At which biaxial strain in the (001) plane does the in-plane stress of Sc3Al2N5 (Immm) reach 5.260 GPa, within 0.500 GPa? PBEsol calculations in VASP are used to find out. The accessible settings are limited to -1, -0.5, +0.5 and +1 %.

We start at -0.5 % and obtain -2.625 GPa.

The value so far is too low. Since more stretching needs more tensile stress, the next run uses +1 %, which gives 5.004 GPa. The tolerance is met, and the search concludes.